### Finding a crystal with a given band gap among crystals of space group I-4

Below, 12 crystals of space group I-4 are examined one at a time until one has a band gap within 0.2 eV of 5.0 eV. Each band gap is calculated with r2SCAN in VASP. The crystal structures were relaxed beforehand with a different method, PBEsol. Before the search, we already know the mean atomic mass of each candidate, as listed below.

```
candidate	mean atomic mass (u)
HfTiGe2O8	42
CuAuRe2O8	63
HfGe2SnO8	48
AlGaHgTe4	115
Ag2SnPbTe4	132
ZnGa2S4	48
MgCdSn2P4	62
BaSrWMoO8	53
GaNO4	25
ZrHfTiSiO8	39
Zn4SiGeO8	35
LiZnPTe4	88
```

In earlier results for crystals of space group I-4, the band gap was mostly smaller when the mean atomic mass was higher. The next candidate is chosen with this in mind.

The first candidate is HfGe2SnO8, whose band gap comes out at 3.1 eV. Too low. Moving to a lower mean atomic mass, the search takes GaNO4, at 25 u, which returns 4.9 eV. This is the crystal we were looking for, and the search ends here.